With LAK in VASP, 11 crystals of space group R3 are calculated one at a time until a density within 0.200 g/cm³ of 10.243 g/cm³ is found. For each candidate the mean atomic mass is known in advance. The table gives these values.

```
candidate   mean atomic mass (u)
YSc2AlO6                    30.2
TaWMoAs3                   114.3
Al2GaInSe6                  71.2
TaWMoN3                     83.8
Li2WSnO6                    41.2
BaSrScBiO6                  57.5
ScAlGaInO6                  35.2
TaWMoP3                     92.3
Mg2HfTiO6                   37.1
Ru4SiGe3                    81.3
Co8Si3Ge5                   57.4
```

For crystals of space group R3, previous results show that the density is mostly higher where the mean atomic mass is higher. The next candidate is chosen with this in mind.

The search starts with Co8Si3Ge5, which gives 8.101 g/cm³. Below target. Next: Ru4SiGe3, higher mean atomic mass (81.3 u). Result: 9.309 g/cm³. Estimate (straight line through the last two results): mean atomic mass about 99.8 u. Nearest remaining: TaWMoP3 (92.3 u). Result: 10.108 g/cm³. The result matches the target of 10.243 g/cm³, so this crystal is the one looked for, found after three runs.